### Choice of a crystal among tin vacancies in crystals that contain selenium by defect formation energy

A defect formation energy of 0.4 eV, within 0.1 eV, is the target for a search among 12 tin vacancies in crystals that contain selenium. The calculations use PET-OMat-S in UPET, one candidate after another. Earlier calculations give the maximum shift of a host atom of each candidate:

| candidate | crystal structure | defect | max. shift of a host atom (Å) |
|---|---|---|---|
| SnPb2Se3 | P-3m1 | Sn vacancy, cell of 23 atoms | 0.080 |
| Sn2TeSe | R-3m | Sn vacancy, cell of 27 atoms | 0.161 |
| CdSnTeSe | R3m | Sn vacancy, cell of 27 atoms | 0.303 |
| SnSeS | – | Sn vacancy (next to 2 S and 4 Se), sheet, cell of 26 atoms | 1.099 |
| CdCu2SnSe4 | I-42m | Sn vacancy, cell of 31 atoms | 0.266 |
| Sn3TeSeS | P3m1 | Sn vacancy (next to 3 S and 3 Se), cell of 23 atoms | 0.319 |
| Sn2PbSe2S | P-3m1 | Sn vacancy, cell of 23 atoms | 0.323 |
| Sn3Se5S | – | Sn vacancy (next to 6 Se), sheet, cell of 26 atoms | 1.194 |
| HfSn2Se2S4 | – | Sn vacancy (next to 3 S and 3 Se), sheet, cell of 26 atoms | 2.339 |
| SnSe2 | Fd-3m | Sn vacancy, cell of 23 atoms | 0.823 |
| Sn3Pb3Se5S | P3m1 | Sn vacancy (site 2 of 3), cell of 35 atoms | 0.199 |
| Ge2SnTe2Se | P3m1 | Sn vacancy, cell of 23 atoms | 0.377 |

The search is guided by a trend seen in earlier results for tin vacancies in crystals that contain selenium: where the maximum shift of a host atom is larger, the defect formation energy is mostly higher as well. For the first candidate, the Sn vacancy in Ge2SnTe2Se, the defect formation energy comes out as 0.8 eV. Too high, so the search moves to a smaller maximum shift of a host atom. The choice is the Sn vacancy in Sn2TeSe, with 0.161 Å, which gives 0.5 eV. This crystal meets the target of 0.4 eV within the tolerance and is the one that was looked for.